**Finding the biaxial strain in the (10-10) plane that gives Si3Ge3N8 (R3) the wanted density**

At which biaxial strain in the (10-10) plane does Si3Ge3N8 (R3) have a density of 4.60 g/cm³? We accept a deviation of 0.01 g/cm³. The calculations use PBEsol in VASP. Pick the setting from this list: -1, 0, +1 and +2 %. Other values cannot be run.

At 0 %, the first run gives 4.71 g/cm³. With +1 % we get 4.65 g/cm³. We chose this setting because the last value was too high and stretching a crystal usually lowers its density. From the last two runs, a straight line points to about +1.8 %. We use +2 %, the nearest available setting. The result is 4.59 g/cm³. We are close enough to 4.60 g/cm³ now, so we stop. In total we made three runs.